Using PBEsol in VASP, we search for the biaxial strain in the (001) plane that brings the mean nearest-neighbour distance of NbWO5 (Amm2) to 1.9153 Å, accepting any result within 0.0020 Å. We can run the calculation at -2.4, -1.2, 0, +1.2 and +2.4 %, but not at settings between these values.

Our first calculation was done at +1.2 %. It gives 1.9241 Å. Our current value was too high. Physics helps here: stretching a crystal usually moves its atoms apart. That fixes the side of the next setting, 0 %, and the run there gave 1.9147 Å. That result falls inside the tolerance, and the search ends after two runs. If we interpolate between the runs, the setting for exactly 1.9153 Å comes out near +0.08 %.